Problem: 11 crystals that contain magnesium are candidates for an elastic constant C13 of 15.4 GPa, within 2.0 GPa. We calculate them one by one with PET-OMat-S in UPET.

From earlier calculations, the candidates have the following values of mean nearest-neighbour distance.

| candidate | structure | mean nearest-neighbour distance (Å) |
|---|---|---|
| MgMnTe2 | P-3m1 | 2.9382 |
| Mg2HgSeS2 | P3m1 | 2.5176 |
| Mg2FeNi4RhC2 | I4/mmm | 2.0679 |
| Li2MgMnPd4 | R-3m | 2.6304 |
| Mg2HgTe2S | P3m1 | 2.6610 |
| LiMgSb | P6_3mc | 2.8560 |
| Mg2Cd4Se3S3 | P3m1 | 2.5618 |
| MgPbSeS | P3m1 | 2.6042 |
| Mg3Cd2TeS4 | R3m | 2.5300 |
| Li5MgP | P4/mmm | 2.6444 |
| Mg3Se2S | I-4m2 | 2.5380 |

Guide: in earlier results for crystals that contain magnesium, the elastic constant C13 is mostly lower where the mean nearest-neighbour distance is larger.

The search begins with Li2MgMnPd4, giving 56.1 GPa. To bring the value down, we choose a larger mean nearest-neighbour distance. LiMgSb has 2.8560 Å and gives 13.7 GPa. Its value matches 15.4 GPa within the tolerance, so this is the crystal looked for.